The problem is to find which of 13 crystals that contain silicon has a density of 8.5 g/cm³, within 0.4 g/cm³. The density is calculated with PBE in CP2K, for one candidate at a time. Each candidate's mean atomic mass is known already, and the table below lists it.

```
candidate   structure  mean atomic mass (u)
Si2Sn            C2/m                  58.3
TiTa2Si6         C222                  64.3
FeCoSi2          P2_1                  42.7
Ni3PdSiGe3         Pm                  66.1
Ir2Si        P6_3/mmc                 137.5
PtSi             Pmma                 111.6
ScInSi2O7          C2                  29.8
HfSiGeSnO8        P-1                  43.8
TiNbW2Si4        Pmm2                  77.6
VWSi2Ge2         Cmmm                  72.7
Zr2Si3C5          R3m                  32.7
Si3Ge          P2_1/m                  39.2
Si7SnC8         F-43m                  25.7
```

For crystals that contain silicon, earlier results indicate that the density is mostly higher where the mean atomic mass is higher. The choice of candidate is guided accordingly. The search starts at Ni3PdSiGe3, whose calculated density is 7.7 g/cm³. Since the value is too low, the next candidate should have a higher mean atomic mass. We choose VWSi2Ge2 (72.7 u), which gives 8.5 g/cm³. The target is met by VWSi2Ge2, at 8.5 g/cm³. In all, two runs were needed.